The target is a Debye temperature of 477.8 K, within 9.0 K, among 12 crystals of space group Pm. Calculations with MACE-MPA-0 in MACE 0.3.16 were done for one candidate at a time.

The mean nearest-neighbour distance of each candidate is already known from earlier calculations and is listed in the table below.

```
candidate      mean nearest-neighbour distance (Å)
Ni2PdPtSi3Ge                                 2.346
Cu3AgRh2                                     2.615
Li10PNCl4                                    2.273
PdPt3Si2Ge2                                  2.483
Ba2Sc4ZrNbO12                                2.156
NdFe3B4                                      2.002
Ti3TaNbRu5                                   2.670
Ti2CoPdSi4                                   2.363
CoNiPd2Si4                                   2.335
Ga3In5Sb4P4                                  2.577
Nb3Ni4WSi4                                   2.405
Ni4SiSn3                                     2.453
```

Earlier results for crystals of space group Pm show that those with a larger mean nearest-neighbour distance mostly have a lower Debye temperature, and this was used to guide the choice of candidates.

1. The calculation for Ni4SiSn3, the first candidate, gives 270.8 K.
2. As this is too low, a crystal with a smaller mean nearest-neighbour distance was needed, and Ba2Sc4ZrNbO12, at 2.156 Å, gives 472.9 K.

This is within the tolerance, so this crystal is the one that was being looked for.